We search 9 crystals with the Heusler structure that contain copper for a maximum zone-centre phonon frequency without LO shift of 155.3 cm⁻¹ within 6.0 cm⁻¹, running r2SCAN in the unnamed code on one candidate after another. Earlier calculations give the volume per atom of each candidate, as listed below.

```
candidate,volume per atom (Å³)
Zn2CuAu,14.1
ZnCu2Ag,13.5
Al2CuRh,13.2
AlCu2Au,13.7
TaCu2W,14.2
LaInCu2,20.1
Al2CuAg,14.7
MnAlCu2,12.9
Al2CoCu,12.0
```

Among crystals with the Heusler structure that contain copper, those with a larger volume per atom mostly have a lower maximum zone-centre phonon frequency without LO shift, according to earlier results. We use this to choose the next candidate.

We start with Al2CoCu, which gives 337.3 cm⁻¹.

To bring the value down, we pick a crystal with a larger volume per atom, LaInCu2 at 20.1 Å³. It gives 151.4 cm⁻¹.

This crystal meets the target of 155.3 cm⁻¹, so the search ends after two runs.